### Biaxial strain in the (001) plane required for a given minimum direct gap in MgSeO4 (Cmcm)

The biaxial strain in the (001) plane at which MgSeO4 (Cmcm) attains a minimum direct gap of 4.83 eV, within 0.01 eV, is sought through calculations with HSE06@PBE in GPAW. The crystal structures were relaxed beforehand with PBE. The computed data cover only the settings -1.5, 0, +1.5 and +3 %.

The search starts at 0 %, with 4.99 eV.

As the value is too high and the trend unknown, a second run at +3 % yields 4.83 eV. This is within the tolerance of the target, and the search ends.